**Search over share of Ni replaced by Ru for a chosen shear modulus of Ni4SiGe (Pmn2_1)**

At which share of Ni replaced by Ru does the shear modulus of Ni4SiGe (Pmn2_1) reach 58.51 GPa, within 0.90 GPa? I answer this with MACE-MPA-0 calculations in MACE. The available settings are 25, 62.5, 75 and 100 %. I cannot run the calculation at any other value.

Starting at 62.5 %, I get 61.50 GPa.

The value is above the target. With a single run I cannot tell which direction lowers it, so I try 25 % next and get 56.84 GPa.

The search ends without a match. The target of 58.51 GPa lies between the results for 25 % and 62.5 %, two neighbouring settings, but neither result is within the tolerance. The closest is 25 %, with 56.84 GPa. A straight line between the two results reaches the target at about 38 %.